### Which of the crystals that contain zirconium has the wanted density

Among 10 crystals that contain zirconium, we look for one whose density is 4.0 g/cm³, to within 0.1 g/cm³. Each candidate is calculated separately with PBE, using VASP 6.6.1. Below, the candidates are listed with their mean atomic mass, which we know beforehand.

| candidate | structure | mean atomic mass (u) |
|---|---|---|
| Zr3SeS2 | P4/mmm | 69.5 |
| ZrNb2N3 | Cmmm | 53.2 |
| Zr3TiB4 | P-6m2 | 45.6 |
| ZrO2 | C2/c | 41.1 |
| ZrSb3 | Cu3Au type | 114.1 |
| Zr2PdS3 | P-4m2 | 64.2 |
| Zr2B3 | P-6m2 | 43.0 |
| CaZr2N3 | Cmmm | 44.1 |
| Zr2Pb2O3 | P-3m1 | 92.1 |
| ZrAl3B3N | R3m | 27.3 |

The choice is guided by what earlier results show for crystals that contain zirconium. Within this group, a higher mean atomic mass mostly comes with a higher density.

1. The first candidate is ZrSb3, and its density comes out as 7.5 g/cm³.
2. Since the value is too high, the next candidate should have a lower mean atomic mass. We take ZrNb2N3, with 53.2 u, which gives 6.9 g/cm³.
3. We are above the target, and a crystal with a lower mean atomic mass comes next: ZrAl3B3N, at 27.3 u. Its result is 3.3 g/cm³.
4. The last two results give a linear estimate. The target should lie at a mean atomic mass of about 32.3 u. Among those left, ZrO2 is closest at 41.1 u. It yields 5.9 g/cm³.

So the search ends without a match. Taking the results so far together with the rule that guided the search, the crystal we want should have a mean atomic mass between 27.3 u and 41.1 u, yet none of the candidates we have not tried falls in that range. The closest we came was ZrAl3B3N, at 3.3 g/cm³.